Calculations at the PBE+D3(BJ) level in SIESTA 5.4.2 are used here to find at which thickness of a film with (11-20) faces the minimum direct gap of MgCdSeS (P3m1) equals 2.28 eV, within 0.04 eV. Runs are possible only at the following settings: 4.2, 8.3, 12.5 and 16.7 Å.

The first run, at 4.2 Å, gives 2.94 eV. Starting from an end setting gave a result that is too high. The search therefore proceeds in the one direction left open, to 8.3 Å, where the result is 2.45 eV.

Going further in the same direction, the run at 12.5 Å gives 2.27 eV. Here the result falls within the tolerance around the target 2.28 eV, and the search ends.